Screening crystals of space group Imm2 for a target formation energy

Task: find which of 12 crystals of space group Imm2 has a formation energy of −1.6447 eV/atom, within 0.1000 eV/atom. Formation energy calculated one candidate at a time with PBEsol in the unnamed code.

Known values of mean nearest-neighbour distance from previous calculations, per candidate:

```
candidate    mean nearest-neighbour distance (Å)
TiTaWC3                                    2.161
SrSc2HfO6                                  2.062
MgCd2SeS2                                  2.489
AlGaInP3                                   2.398
EuZn2AlPt                                  2.637
ZrHfTiN3                                   2.189
Ti2NbMoN2                                  2.033
Ta2CN                                      2.227
SiGeSnCO8                                  1.578
GeSn2Pb2                                   2.786
Li3CoNi5Ge3                                2.403
BaHf2PbO6                                  2.160
```

For crystals of space group Imm2, earlier results give a trend: where the mean nearest-neighbour distance is larger, the formation energy is mostly higher. The choice of candidates follows this.

Start with EuZn2AlPt: −0.5970 eV/atom. Too high, so the search moves to a smaller mean nearest-neighbour distance. AlGaInP3, with 2.398 Å, gives −0.3803 eV/atom. AlGaInP3 moved the result away from the target, against the rule of thumb. Mean nearest-neighbour distance does not decide alone. Search continues. Because the result is too high, we choose Ti2NbMoN2, whose mean nearest-neighbour distance of 2.033 Å is smaller. Its result is −1.0556 eV/atom. From the last two results, linearly, target at mean nearest-neighbour distance ≈ 1.715 Å. SiGeSnCO8 comes closest with 1.578 Å and gives −1.5787 eV/atom. This crystal fits. No further candidates checked.